For MgZn4CuO6 (P3m1) we search for the biaxial strain in the (0001) plane that gives an in-plane stress of 3.1 GPa within 0.6 GPa. Each run is a MACE-MPA-0 calculation in MACE. Only -3, -1.5, +1.5 and +3 % are available as settings for a run.

A first calculation at -1.5 % yields -3.2 GPa. The value so far is too low. Since more stretching needs more tensile stress, the next setting to try is +1.5 %, which gives 2.9 GPa. This is close enough. The answer is +1.5 %, with 2.9 GPa.